Using G0W0@PBE in VASP, we searched for the biaxial strain in the (0001) plane at which the minimum direct gap of B2AsP (P3m1) came to 3.33 eV, within 0.03 eV. For the geometry, structures that had previously been relaxed with PBEsol were used. Runs were possible only at the settings -1.2, 0, +1.2 and +2.4 %, so the calculations were limited to these values.

The first setting tried was 0 %, and the result was 3.23 eV. The value was below the target. Since one run could not show the direction, a second run was made at −1.2 %, which gave 3.33 eV. Since this lay within the tolerance, no further runs were needed, and two runs had been made in total.